For AlIr (CsCl type), we search for the thickness of a film with (110) faces that yields a density of states near the Fermi level of 0.24 states/eV per atom, allowing a deviation of 0.01 states/eV per atom. Each trial is a calculation with PBEsol in Quantum ESPRESSO. In answering it, we can draw only on calculations at 6.3, 10.6, 14.8 and 19 Å, the settings at which runs are possible.

At 14.8 Å, the initial run gives a value of 0.27 states/eV per atom. The value so far lies above the target. Since one run cannot show the direction to go, we try 10.6 Å next and obtain 0.32 states/eV per atom. The direction proved wrong, so we go to the other side, to 19 Å, where the result is 0.24 states/eV per atom. The target is met at 19 Å, where the result is 0.24 states/eV per atom. This took three runs.

The runs described above are gathered in the table that follows, arranged in the order in which they were performed.

```
thickness (Å)  DOS within 0.2 eV of the Fermi level (states/eV per atom)
14.8                                                                0.27
10.6                                                                0.32
19                                                                  0.24
```